At which pressure does the c-axis Drude plasma energy of CaSi2 (R-3m) reach 2.97 eV, within 0.01 eV? This is answered here by calculations with PBEsol in VASP 6.6.1. For reference, the available settings are 0, 1, 2 and 4 GPa, and no others.

The search starts at 4 GPa, with a result of 3.02 eV.

A value above the target at the outermost setting leaves settings on one side only. The next, 2 GPa, yields 2.97 eV.

With this, the target of 2.97 eV is reached within the tolerance, and no further runs are needed.